Among 12 crystals that contain niobium, we seek a bulk modulus of 231.3 GPa, allowing a deviation of 6.0 GPa. Calculations with PET-MAD-S 1.6 in UPET 0.3.1 proceed one candidate at a time. Previous calculations provide the formation energy of all candidates, and the following table summarizes them.

| candidate | structure | formation energy (eV/atom) |
|---|---|---|
| NbMo | Imma | -0.08 |
| TaNb2CN2 | Imm2 | -1.03 |
| Ta2NbN3 | Imm2 | -1.36 |
| HfNbC2 | P-6m2 | -0.79 |
| Nb2Mo3N5 | P-6m2 | -0.79 |
| Nb7Mo | Pm-3 | 0.03 |
| HfNbCN | P4/mmm | -1.28 |
| NbVCN | P-6m2 | -0.81 |
| Ta2NbW3C5 | P1 | -0.31 |
| Ti3Ta2NbC6 | P3m1 | -0.91 |
| TiNbAlC | P6_3mc | -0.75 |
| Nb3GeSnC3 | Pm | 0.29 |

The choice of the next candidate follows a trend seen in earlier results for crystals that contain niobium: a higher formation energy mostly comes with a lower bulk modulus.

1. We begin with Ta2NbN3, which gives 271.8 GPa.
2. This result is too high, so we turn to a crystal with a higher formation energy: Ti3Ta2NbC6, whose formation energy is -0.91 eV/atom. It gives 246.6 GPa.
3. A straight line through the last two results puts the target at a formation energy of about -0.64 eV/atom. Among the remaining candidates, TiNbAlC comes nearest (-0.75 eV/atom), and it gives 154.9 GPa.
4. A linear estimate from the last two results places the target near a formation energy of -0.88 eV/atom. We take NbVCN, the closest of those left at -0.81 eV/atom, and obtain 235.0 GPa.

This is the crystal the search looks for, and the search ends after four runs.